Finding the strain along the line at right angles to a shortest lattice vector under uniaxial stress that gives MoTe2 (single layer) a target electron affinity

At what strain along the line at right angles to a shortest lattice vector under uniaxial stress does MoTe2 (single layer) reach an electron affinity of 4.13 eV, to within 0.01 eV? Calculations with LDA in the unnamed plane-wave code can settle this. You can't pick an arbitrary value here. Runs are possible only at 0, +1.5, +3 and +4.5 %.

The first run, at 0 %, gives 3.89 eV. Too low on the first try, and that try was already at one end of the range. So the remaining candidates all lie on one side, and the next run uses +1.5 %, giving 3.97 eV. The linear estimate through the last two runs is about +4.5 %. Running the nearest setting, +4.5 %, gives 4.14 eV. That meets the target within the tolerance, and the search ends here.

Below is a summary of every calculation mentioned above, listed in the order it was done.

\begin{tabular}{lr}
\hline
strain (\%) & electron affinity (eV) \\
\hline
0 & 3.89 \\
1.5 & 3.97 \\
4.5 & 4.14 \\
\hline
\end{tabular}